Search over the pressure for a target change in volume per atom of LiAgSi2B2 (P-3m1)

The question was at which pressure LiAgSi2B2 (P-3m1) would have a change in volume per atom of -3.7 %, to within 0.2 %. Calculations with PBE in GPAW were used to answer it. Calculations could be done only for the settings 1.5, 3, 4.5 and 6 GPa, and no values between or beyond these were available.

I started at 1.5 GPa, which gave -2.0 %.
With the first result too high at the outermost setting, only one direction was left to search. I then ran 4.5 GPa, and it gave -5.3 %.
A linear estimate from the last two runs put the target at about 3.0 GPa. The closest setting available was 3 GPa, and the run there gave -3.7 %.
This met the target of -3.7 % within the tolerance, so the search was complete.